The aim is to find the biaxial strain in the (111) plane that brings the phonon-limited electron mobility at 300 K normal to the strained plane of ZnTe (zinc blende) to 1363.5 cm²/(V s) with a tolerance of 6.0 cm²/(V s). Calculations are carried out at the PBEsol level in Quantum ESPRESSO. Mobilities combine HSE06 bands (VASP) with GGA electron–phonon couplings (Quantum ESPRESSO). The settings considered here are limited to -0.5, 0, +0.5 and +1 %.

An initial run at +0.5 % yields 1387.0 cm²/(V s). The value so far is above the target. To establish the direction of change, a second run is made at 0 %, returning 1418.5 cm²/(V s). A linear estimate from the two latest runs gives approximately +0.87 %. Running at the nearest available setting, +1 %, yields 1364.0 cm²/(V s). The target is reproduced within the tolerance, and the search terminates at this point.

The runs described above are listed below in the order in which they were carried out.

| strain (%) | phonon-limited electron mobility at 300 K normal to the strained plane (cm²/(V s)) |
|---|---|
| 0.5 | 1387.0 |
| 0 | 1418.5 |
| 1 | 1364.0 |